### Setting the mean nearest-neighbour distance of In2O3 (R-3c) through adjustment of the share of In replaced by Y

For In2O3 (R-3c), the share of In replaced by Y is sought at which the mean nearest-neighbour distance equals 2.1322 Å within 0.0050 Å. The search uses r2SCAN as implemented in the unnamed code. It should be borne in mind that the workflow permits runs at 0, 25, 50, 75 and 100 % alone.

Starting at 50 % yields 2.1549 Å. Too high so far. A second run, needed to establish the direction, is made at 100 % and returns 2.2363 Å. Fitting a straight line to the last two results puts the target at roughly 36 %. The closest setting that can be used is 25 %, and it gives 2.1427 Å. Continuing in the same direction, since the last step did not go far enough, a run at 0 % gives 2.1299 Å. With this the target of 2.1322 Å is met to within tolerance, and no further runs are needed. If the runs are interpolated, 2.1322 Å itself would be reached at about 4.5 %.